The target is a minimum direct gap of 3.581 eV for KLi3GeO4 (P-1), within 0.006 eV. We calculate with PBEsol in SIESTA to locate the biaxial strain in the (001) plane that gives it. Runs are available at -1.5, -1, -0.5 and 0 % and at no other setting.

Our first run uses 0 % and returns 3.565 eV. Because the first run sits at an extreme setting and falls short of the target, every remaining candidate lies on one side of it. The next run uses -0.5 % and yields 3.593 eV. Settings -0.5 % and 0 % are neighbours, and their results enclose the target of 3.581 eV. Neither result lies within the tolerance, so the search stops without a match. The nearest result belongs to -0.5 % (3.593 eV), and a straight line between the two reaches 3.581 eV at roughly -0.29 %.